The question is which biaxial strain in the (0001) plane brings the minimum optical phonon frequency of NiTe (NiAs type) to 96.52 cm⁻¹ within 1.00 cm⁻¹. It is answered by runs with PBEsol in the unnamed plane-wave code. Runs are possible only at -0.5, 0, +0.5 and +1 %.

A first calculation at 0 % yields 99.72 cm⁻¹. The result lies above the target. The direction is not yet known from a single run. A second run at +0.5 % gives 94.26 cm⁻¹. The settings 0 % and +0.5 % are neighbours. The target 96.52 cm⁻¹ lies between their results. Neither result is within the tolerance. The closest is +0.5 %, with 94.26 cm⁻¹. A straight line between the two results reaches 96.52 cm⁻¹ at about +0.29 %.